Here the question is which of 15 crystals of space group P4/mmm that contain tin has an elastic constant C11 of 199 GPa, within 10 GPa. To answer it, I calculate the elastic constant C11 with PBEsol in VASP, one crystal at a time. The table shows the mean nearest-neighbour distance of the candidates, taken from earlier calculations.

```
candidate   mean nearest-neighbour distance (Å)
KYSn2O6                                    2.17
AuPd2Sn                                    2.83
ZnCdSn2O4                                  2.38
TiSnPb2O6                                  2.13
RbLaSn2O6                                  2.19
AgPd2Sn                                    2.81
Sn4Te3Se                                   3.06
Ni4CuAgSn2                                 2.57
Ti2SnBrN3                                  2.21
Cd3SnTe4                                   2.99
SrHf2SnO6                                  2.21
KLuSn2O6                                   2.16
AuSn                                       3.02
Sr2TiSnO6                                  2.12
AuPdSn4                                    2.82
```

Earlier results for crystals of space group P4/mmm that contain tin show that those with a larger mean nearest-neighbour distance mostly have a lower elastic constant C11. I use this to guide my choice.

1. The first candidate is Ti2SnBrN3. Its elastic constant C11 comes out as 397 GPa.
2. Too high, so the next candidate should have a larger mean nearest-neighbour distance. I pick Cd3SnTe4, with 2.99 Å, which gives 82 GPa.
3. The linear estimate from the last two results is a mean nearest-neighbour distance of about 2.70 Å. Among the remaining crystals, AgPd2Sn with 2.81 Å is nearest, and its result is 200 GPa.

This candidate is the one I wanted, found after three runs.